We look for a maximum zone-centre phonon frequency without LO shift of 582 cm⁻¹, within 30 cm⁻¹, among 11 crystals of three elements. The candidates are calculated one after the other with PBEsol, run in GPAW 26.7.0.

We start from values found in earlier calculations. The following table gives the mean nearest-neighbour distance for each candidate.

| candidate | structure | mean nearest-neighbour distance (Å) |
|---|---|---|
| VWSi | half-Heusler | 2.535 |
| MgZnSe2 | P-4m2 | 2.482 |
| B2SbAs | P-4m2 | 2.137 |
| InAu4Bi | R3 | 2.863 |
| FeSeS | Pmn2_1 | 2.251 |
| ZnRu2Si | P4/mmm | 2.519 |
| Al2BAs3 | I-4m2 | 2.302 |
| ZrTiN2 | P4/mmm | 2.198 |
| Cd2AuSn | F-43m | 3.022 |
| TiSiO4 | I4_1md | 1.798 |
| HfSi3O8 | Cmmm | 1.820 |

Earlier results for crystals of three elements show that those with a larger mean nearest-neighbour distance mostly have a lower maximum zone-centre phonon frequency without LO shift. We use this to guide the choice.

First in line is FeSeS. The calculated maximum zone-centre phonon frequency without LO shift is 413 cm⁻¹. We are below the target, so the next crystal should have a smaller mean nearest-neighbour distance. B2SbAs fits, with 2.137 Å, and gives 675 cm⁻¹. Following the straight line through the last two results leads to a mean nearest-neighbour distance near 2.177 Å. The best match left is ZrTiN2, at 2.198 Å. Its value is 578 cm⁻¹. ZrTiN2 meets the target with 578 cm⁻¹. The search ends after three runs.